Screening crystals that contain sulfur for a given formation energy

Which of 13 crystals that contain sulfur has a formation energy of -1.0252 eV/atom, within 0.0300 eV/atom? The formation energy is calculated for one candidate at a time with PBE in CP2K.

The mean atomic mass of each candidate is already known and listed below.

<table>
<tr><th>candidate</th><th>mean atomic mass (u)</th></tr>
<tr><td>SnBi2S3 (Immm)</td><td>105.5</td></tr>
<tr><td>Cu2ZnSnS4 (I-42m)</td><td>54.9</td></tr>
<tr><td>CdHgTeS (P2)</td><td>118.2</td></tr>
<tr><td>WSnS4 (Imma)</td><td>71.8</td></tr>
<tr><td>CdHgSeS (P222)</td><td>106.0</td></tr>
<tr><td>La2SnPbS6 (I4/m)</td><td>79.6</td></tr>
<tr><td>ZrMoS5 (Pm)</td><td>49.6</td></tr>
<tr><td>Sn2Pb2TeSe2S (P4/mmm)</td><td>121.2</td></tr>
<tr><td>MgZnAl4S8 (F-43m)</td><td>32.4</td></tr>
<tr><td>LiYSO (P3m1)</td><td>36.0</td></tr>
<tr><td>Cd3PbSe2S2 (Pm)</td><td>95.8</td></tr>
<tr><td>CdPb2SeS2 (P3m1)</td><td>111.7</td></tr>
<tr><td>TaPb2SbS6 (C2/m)</td><td>90.9</td></tr>
</table>

Earlier results for crystals that contain sulfur show that those with a higher mean atomic mass mostly have a higher formation energy. This guides the choice among the candidates.

1. We begin with LiYSO. Its formation energy comes out as -2.3109 eV/atom.
2. The result is below the target. We turn to CdHgSeS, whose mean atomic mass is higher at 106.0 u, and obtain -0.4300 eV/atom.
3. A straight line through the last two results puts the target at a mean atomic mass of about 83.8 u. Of the remaining candidates, La2SnPbS6 comes nearest, with 79.6 u, and it gives -1.0396 eV/atom.

With a value this close to the target of -1.0252 eV/atom, this crystal is the answer, found after three runs.